## Formation energy among crystals of space group Cm that contain sulfur

The question: which of 12 crystals of space group Cm that contain sulfur has a formation energy of −0.926 eV/atom, within 0.060 eV/atom? The formation energy is calculated with SevenNet-0+D3(BJ) in SevenNet, for one candidate at a time. The table below gives the known mean atomic mass of each candidate.

<table>
<tr><th>candidate</th><th>mean atomic mass (u)</th></tr>
<tr><td>Hf3SeS5</td><td>86</td></tr>
<tr><td>In6Se5S</td><td>93</td></tr>
<tr><td>Cd5PbSe3S3</td><td>92</td></tr>
<tr><td>Ti2Si2SN4O</td><td>26</td></tr>
<tr><td>ZrTi3S4O4</td><td>36</td></tr>
<tr><td>ZrTi3S7O</td><td>40</td></tr>
<tr><td>W2Mo2Se3S5</td><td>80</td></tr>
<tr><td>AlGaS3</td><td>39</td></tr>
<tr><td>Sb4Te2Se3S</td><td>101</td></tr>
<tr><td>BiSb3Te3S3</td><td>105</td></tr>
<tr><td>Ge4SN4O</td><td>39</td></tr>
<tr><td>In3Se2S</td><td>89</td></tr>
</table>

Earlier work on crystals of space group Cm that contain sulfur helps here. In those crystals, the formation energy mostly rises as the mean atomic mass rises. So we pick candidates accordingly. The first candidate is Cd5PbSe3S3. Its formation energy comes out at −0.577 eV/atom. A lower mean atomic mass should bring the value down. So we try W2Mo2Se3S5, at 80 u. The result is −0.897 eV/atom. That is the crystal we wanted. It took two runs.